## Search over pressure for the volume per atom of WS2 (R3m)

Search over pressure for WS2 (R3m). Target volume per atom: 17.17 Å³ ± 0.06 Å³. Method MACE-MPA-0+D3(BJ), program MACE 0.3.16. The grid of settings is fixed at 0, 1.5, 3 and 4.5 GPa, so every run has to use one of these.

At 0 GPa the result is 17.67 Å³.

As pressure lowers the volume per atom, a value that is too high calls for a step toward 3 GPa. That run gives 16.79 Å³.

Straight-line estimate: 1.7 GPa. Next run at 1.5 GPa, the nearest available, returns 17.14 Å³.

This result is close enough to 17.17 Å³, and the search ends.